The biaxial strain in the (001) plane at which SrF2 (fluorite) reaches a desired minimum direct gap

This search asks which biaxial strain in the (001) plane gives SrF2 (fluorite) a minimum direct gap of 10.45 eV, to within 0.02 eV. Each step is a G0W0@PBE calculation in ABINIT. We take the structures as relaxed with LDA and do not relax them again. Each candidate setting must come from this list: -1.5, 0, +1.5 and +3 %.

At 0 %, the calculation returns 10.67 eV. Too high. To find the direction, we add a run at +1.5 % and obtain 10.45 eV. This result lies close enough to the target of 10.45 eV, and the search ends after two runs.